The question is this. At which thickness of a film with (10-10) faces does the minimum direct gap of HgTe (wurtzite) reach 1.030 eV, within 0.040 eV? Calculations with revPBE in VASP 6.6.1 will answer it. Each structure had first been relaxed with a different method, PBEsol. The choice of setting is limited. A run can be made at 4, 8, 12 and 16 Å only.

We begin at 12 Å. The result is 0.449 eV. The result lies too low. A single run cannot tell us the direction. A second run at 4 Å gives 1.006 eV. The result is close enough to 1.030 eV. The search is complete after two runs.